Which of 12 crystals of three elements has an electronic permittivity of 3.0, to within 0.3? We calculate the electronic permittivity for one candidate at a time, using PBE in VASP. The band gap of every candidate is already known from earlier calculations, and the values are collected in the following table.

| candidate | structure | band gap (eV) |
|---|---|---|
| TaFeSb | half-Heusler | 0.9 |
| Ba3CdF8 | Pm-3m | 4.5 |
| TiSiO4 | F-43m | 4.0 |
| InPS4 | I-4 | 2.4 |
| K3BrCl2 | P-3m1 | 4.5 |
| Al2B3As5 | C2 | 1.0 |
| CsAu3O2 | P-3m1 | 1.9 |
| LiMgAs | half-Heusler | 1.4 |
| LiAlO2 | P3m1 | 2.0 |
| LiTaN2 | R-3m | 1.3 |
| Al3AsP2 | Pmn2_1 | 1.3 |
| Ti2SnO6 | C222 | 3.4 |

Earlier results for crystals of three elements show that band gap and electronic permittivity mostly move in opposite directions, so that a larger band gap tends to go with a smaller value of electronic permittivity. We use this to guide the choice among the candidates.

First we calculate Ba3CdF8 and obtain an electronic permittivity of 2.5. We are below the target and therefore move to a smaller band gap. For TiSiO4, at 4.0 eV, we find 2.6. The straight line through the two latest results meets the target at a band gap of about 2.0 eV. Among the remaining crystals LiAlO2, with 2.0 eV, is closest, and its result is 3.1. This is the crystal we were looking for, and it took three runs to find it.